At which biaxial strain in the (0001) plane does the mean nearest-neighbour distance of HfSe2 (CdI2 type) reach 2.663 Å, within 0.001 Å? I answer this question with calculations using PBE+D3(BJ) in VASP. Calculations are available only at the following settings: -1.5, -1, -0.5 and 0 %.

The first run, at 0 %, gives 2.666 Å. It is known that stretching a crystal usually moves its atoms apart. With the current value too high, this points me towards -0.5 %, where the result is 2.663 Å. The result falls within the tolerance, and two runs were enough to reach it.